This memo tracks a search on ScAl2InO6 (P-3m1). The pressure is varied until the lattice parameter c is 11.536 Å within 0.008 Å. All runs use PBEsol in VASP. The calculations cover 0, 3, 6 and 9 GPa. No other settings are available.

First run, at 0 GPa: 11.695 Å.

The last result was too high. The next step follows because pressure usually shortens the lattice parameters. It is 3 GPa, which gives 11.638 Å.

The last two points, joined by a straight line, hit the target near 8.4 GPa. Next run: 9 GPa. Result: 11.535 Å.

That meets the target of 11.536 Å within the tolerance. No further runs are needed.